Target for this search: a density of 0.8 g/cm³, within 0.1 g/cm³, among 10 crystals that contain potassium. The candidates are calculated one by one with SCAN in GPAW.

The mean atomic mass is already known for every candidate and is listed below.

| candidate | mean atomic mass (u) |
|---|---|
| KS (P-62m) | 36 |
| K3Bi (Fm-3m) | 82 |
| KNa2Sb (Heusler) | 52 |
| KLi (CsCl type) | 23 |
| KW3 (Fm-3m) | 148 |
| K2Be2BiAs (P-6m2) | 63 |
| KPbCl3 (cubic perovskite) | 71 |
| KPbBr3 (cubic perovskite) | 97 |
| KI (rock salt) | 83 |
| K2SiF6 (Fm-3m) | 24 |

Among crystals that contain potassium, a higher mean atomic mass has in earlier results mostly gone with a higher density, and the selection is made accordingly.

For KS, the first candidate, the calculation gave 2.0 g/cm³. Too high. Following the rule of thumb, K2SiF6 was chosen next for its lower mean atomic mass of 24 u, and it gave 2.8 g/cm³. For K2SiF6, the result moved in the wrong direction. This shows that the mean atomic mass is not all that matters. The search continues with the remaining candidates. As the value is too high, the search moved to a lower mean atomic mass, choosing KLi (23 u). The calculation gave 0.8 g/cm³. This identifies the crystal in question, and no further candidates were examined.